We want to find, among 12 crystals that contain cadmium, a crystal with a volume per atom of 19.171 Å³, allowing 0.900 Å³ either way. The volume per atom is calculated one candidate after another with MACE-MPA-0 in MACE. Each candidate is listed below together with its mean atomic mass, which is known beforehand.

| candidate | mean atomic mass (u) |
|---|---|
| ZnCdHgTe3 (Imm2) | 126.86 |
| Li6ZnCd (R-3m) | 27.43 |
| SrCaCd2 (Heusler) | 88.13 |
| ZrCdO3 (R32) | 50.33 |
| TiCd (R-3m) | 80.14 |
| Al5Cd (P2/m) | 41.22 |
| HgCdTe2 (Ima2) | 142.05 |
| Cd5TeSe2S2 (I-4m2) | 91.17 |
| MgSc2Al2CdO8 (Pm) | 29.18 |
| CdTe (R3m) | 120.00 |
| MgCd2Te3 (I-4m2) | 105.32 |
| Cd8Te5Se3 (Pm) | 110.89 |

For crystals that contain cadmium, earlier results indicate that mean atomic mass and volume per atom mostly rise together: those with a higher mean atomic mass tend to have a larger volume per atom. We let this steer the search.

For Cd8Te5Se3, our first candidate, the result is 34.220 Å³.

This is too high, so we turn to a crystal with a lower mean atomic mass: ZrCdO3, whose mean atomic mass is 50.33 u. It gives 13.909 Å³.

We are below the target and therefore move to a higher mean atomic mass. For TiCd, at 80.14 u, we find 19.129 Å³.

This is the crystal we were looking for, and it took three runs to find it.